The goal is the share of Te replaced by S that brings the volume per atom of MoTe2 (P6_3/mmc) to 18.26 Å³, within 0.40 Å³. We calculate with r2SCAN+rVV10 in the unnamed code. The data set contains runs at 0, 37.5, 62.5, 87.5 and 100 % only.

A first run at 37.5 % returns 22.92 Å³.

The result exceeds the target. To learn which way to move, we add a run at 0 % and get 25.68 Å³.

The direction is wrong. A run on the opposite side, at 62.5 %, gives 20.98 Å³.

A straight line through the last two runs reaches the target at about 99 %. The nearest available setting is 100 %, which gives 18.07 Å³.

This value falls within the tolerance of the target, so the search ends here after four runs.